For NbSn3S8 (P-3m1), the pressure is changed until the mean nearest-neighbour distance is 2.5566 Å, within 0.0006 Å. All runs are done with rVV10 in the unnamed plane-wave code. Only the values 0, 0.5, 1 and 2 GPa can be sampled in the calculations.

The first run, at 0 GPa, gives 2.5624 Å. The last value was too high. It is known that pressure usually brings the atoms closer together. This points to 0.5 GPa as the next setting. The run gave 2.5594 Å. From a straight line through the last two points, the target lies at about 0.97 GPa. The run at 1 GPa gives 2.5563 Å. The result is within the tolerance, so the search stops. In total we made three runs.